## Finding the right biaxial strain in the (0001) plane for the volume per atom of HfWS4 (P-6m2)

For HfWS4 (P-6m2), we want a volume per atom of 19.21 Å³ (within 0.05 Å³) and ask which biaxial strain in the (0001) plane gives it. Calculations with rev-vdW-DF2 in VASP were used to find out. The calculations could be done at -1.6, -0.8, 0, +0.8 and +1.6 % only.

The first run, at +1.6 %, gives 20.28 Å³. Since stretching a crystal usually gives it more volume and our value was too high, it made sense to try +0.8 % next. That run gave 20.02 Å³. From a straight line through the last two runs we expect the target at about -1.69 %. The nearest setting is -1.6 %, giving 19.24 Å³. That lies within the tolerance of the target, so no more runs are needed.